### Picking a crystal from films with (100) faces by its electron affinity

Using HSE06@PBE in GPAW 26.7.0, we calculate the electron affinity of 12 films with (100) faces one by one until a value of 3.405 eV, within 0.090 eV, turns up. The geometries were taken from an earlier relaxation with PBE. The table below lists the band gap for each candidate, taken from earlier calculations.

| candidate | crystal structure | film | band gap (eV) |
|---|---|---|---|
| BaCdSbF(100) | P4/nmm | 7.0 Å | 0.9 |
| Cd2SnF6(100) | I4/mmm | 4.0 Å | 3.0 |
| LaNbSi2O8(100) | I-4m2 | 6.9 Å | 4.4 |
| MgBe2Pb2S5(100) | C2/m | 6.4 Å | 1.3 |
| LiNO2(100) | Imm2 | 9.9 Å | 4.6 |
| TaNbO5(100) | Pmn2_1 | 9.6 Å | 4.1 |
| ZrO2(100) | P4_2/nmc | 9.1 Å | 4.7 |
| Al3B2P5(100) | Imm2 | 7.2 Å | 1.7 |
| HfGeO4(100) | I-4m2 | 7.7 Å | 4.3 |
| Al10Ga5As9P6(100) | – | 10 Å, P at the surface | 1.6 |
| LiSiNO(100) | Pca2_1 | 7.9 Å | 4.9 |
| ZrGeO4(100) | I-4m2 | 7.7 Å | 4.3 |

Earlier results for films with (100) faces show that those with a larger band gap mostly have a smaller electron affinity. We use this to guide the choice.

1. First up is LiSiNO(100), which gives 2.044 eV.
2. Because the result is too low, Cd2SnF6(100) is calculated next. Its band gap of 3.0 eV is smaller, and it yields 3.847 eV.
3. The value is above the target. A larger band gap is therefore sought, and TaNbO5(100) (4.1 eV) is calculated next, giving 3.359 eV.

The value is within the tolerance, so the search ends with this crystal after three runs.